For SrLa2Sn3O9 (P-3m1), the pressure is varied until the volume per atom is within 0.1 Å³ of 14.7 Å³. The runs use PET-OMat-S in UPET 0.3.1. Only the following settings can be computed: 0, 2.5, 5 and 10 GPa.

A first run at 0 GPa yields 15.2 Å³.
The next run uses 2.5 GPa and gives 14.8 Å³. It was chosen because the value so far is too high and pressure lowers the volume per atom.
This run is within the tolerance. No further settings are tried.